Among 8 films with (10-10) faces, one is sought whose ionisation energy equals 5.28 eV within 0.03 eV. The candidates are calculated one after the other with PW91 in GPAW 26.7.0. The structures entering these calculations were taken from an earlier relaxation with PBE. Earlier calculations provide the band gap for every candidate, as shown below.

```
candidate,crystal structure,film,band gap (eV)
MgTe(10-10),wurtzite,4.0 Å,2.846
CdZnS2(10-10),P6_3mc,3.5 Å,2.128
Al2GaB3P3N3(10-10),P31m,4.8 Å,1.492
Al4InN5(10-10),–,"14 Å, In at the surface",0.714
AlN(10-10),–,"14 Å, Al at the surface",2.701
Ga5InAs3P3(10-10),P31m,12.0 Å,1.273
ZnTe(10-10),wurtzite,11.3 Å,1.546
CdTe(10-10),wurtzite,4.0 Å,1.866
```

Among films with (10-10) faces, a larger band gap has in earlier results mostly gone with a higher ionisation energy, and the search is guided accordingly. For Al4InN5(10-10), the first candidate, the calculation gives 4.74 eV. Since the value is too low, a candidate with a larger band gap is chosen, namely CdTe(10-10) (1.866 eV). The calculation gives 5.36 eV. A straight line through the last two results puts the target at a band gap of about 1.717 eV. Of the crystals left, ZnTe(10-10) comes nearest, with 1.546 eV. It gives 5.27 eV. This crystal therefore satisfies the condition, and the search ends after three runs.